The aim is a density of states near the Fermi level of 0.96 states/eV per atom for Ta2Ni3 (P4/nmm), with a tolerance of 0.02 states/eV per atom. The required thickness of a film with (100) faces is located by a series of r2SCAN calculations in the unnamed plane-wave code. The settings considered here are restricted to 4.7, 6.3, 7.8 and 9.4 Å.

The search is begun at 9.4 Å, where 0.78 states/eV per atom is found.

The first calculation used the setting at one end of the range and gave a value below the target. The search was accordingly restricted to the remaining side, where 6.3 Å yielded 0.97 states/eV per atom. This lies within the tolerance, and the search was concluded after two runs.